Target: a band gap of 3.0 eV, within 0.1 eV, among 8 crystals that contain selenium. Each candidate is calculated with HSE06+D3(BJ) in VASP, one after the other. The crystal structures were relaxed beforehand with a different method, LDA.

The known mean atomic mass of the candidates is as follows.

```
candidate     structure  mean atomic mass (u)
Cd2Hg2Te2SeS       Pmm2                 124.0
Cd8SeS7            P3m1                  75.2
Mg2Hg2Te2SeS       Pmm2                 102.0
Cd4Te3Se          P-43m                 113.9
Cd2TeSe            P3m1                 107.8
Mg4Te3Se          P-43m                  69.9
Pb4Te3Se          P-43m                 161.3
Zn4Te3Se          P-43m                  90.4
```

Among crystals that contain selenium, a higher mean atomic mass mostly goes with a smaller band gap, according to earlier results. This guides the choice of candidates.

The first run, for Cd2Hg2Te2SeS, yields a band gap of 0.7 eV. Too low. The next candidate, Mg4Te3Se, has a lower mean atomic mass of 69.9 u and gives 3.0 eV. That is within the tolerance, which ends the search with this crystal.